At which biaxial strain in the (001) plane does the density of Sr2TiNbO6 (P4/mmm) reach 5.491 g/cm³, within 0.020 g/cm³? Answered by MACE-MPA-0 calculations in MACE 0.3.16. Choice of setting is restricted to -3, -1.5, 0, +1.5 and +3 %.

The first setting, +3 %, gives 5.052 g/cm³. The result so far is too low, and stretching a crystal usually lowers its density. 0 % is therefore next and gives 5.276 g/cm³. A straight line through the last two runs reaches the target near -2.9 %. The nearest available setting is -3 %, which gives 5.500 g/cm³. -3 % meets the target: 5.500 g/cm³, against 5.491 g/cm³, after three runs.